# MgZn7S8 (P3m1): solving for the biaxial strain in the (0001) plane that yields a given minimum direct gap

The question here is at which biaxial strain in the (0001) plane the minimum direct gap of MgZn7S8 (P3m1) reaches 2.14 eV, within 0.01 eV. We answer it with PBE calculations in VASP. Calculations are possible at 0, +1, +2 and +3 %, and at no other settings.

At 0 %, the first calculation comes out at 2.19 eV. With the first run at the end of the range already too high, every remaining candidate lies on one side. The workflow picks +1 % and obtains 2.14 eV. The result falls within the tolerance, which completes the search.